**AlAs (zinc blende): finding the thickness of a film with (110) faces that gives the wanted electron affinity**

Goal: an electron affinity of 4.413 eV for AlAs (zinc blende), within 0.020 eV, by adjusting the thickness of a film with (110) faces. Calculations: HSEsol, VASP 6.6.1. The crystal structures were relaxed with r2SCAN before these calculations. I have 6, 10, 14.1 and 18.1 Å to choose from when setting up runs, and nothing in between.

The first run, at 18.1 Å, gives 4.246 eV. The next run uses 10 Å and gives 4.404 eV. I chose it because the first run, made at the extreme setting, gave a result that was too low, so only settings on one side were left. The target of 4.413 eV is met within the tolerance, and the search stops.